At what thickness of a film with (10-10) faces does the mean nearest-neighbour distance of PtTe2 (CdI2 type) come to 2.6702 Å (within 0.0020 Å)? To find out, we ran PET-OMat-S calculations in UPET. Only a fixed set of settings is available for runs, namely 3.5, 7, 10.5 and 14 Å.

The first result, at 10.5 Å, is 2.6775 Å.

That is too high, and from one run we cannot tell which way to go, so the second run is at 7 Å. It gives 2.6700 Å. This falls inside the tolerance, so the search is finished.